# Searching films that contain oxygen for a given band gap

The goal is to find, among 8 films that contain oxygen, a crystal whose band gap is 2.6 eV to within 0.1 eV. The band gap was computed with PBE+U in SIESTA 5.4.2, candidate by candidate.

These are the mean nearest-neighbour distance values from earlier calculations, one per candidate:

```
candidate,crystal structure,film,mean nearest-neighbour distance (Å)
ZrTiO4(100),P2_1,9.9 Å,1.9741
Zr2Ti2SO7(100),–,"8 Å, S at the surface",1.9780
BiVO4(110),I4_1/amd,10.5 Å,1.8400
HfTiO4(100),I-4m2,3.9 Å,1.9212
Cu2O(111),Pn-3m,9.9 Å,1.8741
Zr2Ti2SeO7(100),–,"8 Å, Se at the surface",1.9896
TiO2(001),Pbcn,7.3 Å,1.8921
InCuO2(10-10),R-3m,5.8 Å,1.9039
```

What helps here is that, in earlier results for films that contain oxygen, a larger mean nearest-neighbour distance has mostly come with a larger band gap. So the mean nearest-neighbour distance can guide which one to check.

Starting with Zr2Ti2SO7(100), the calculated band gap is 3.1 eV. That's too high, so next is a crystal with a smaller mean nearest-neighbour distance: ZrTiO4(100), at 1.9741 Å. It gives 2.6 eV. It's within the tolerance, so this is the one. Total: two runs.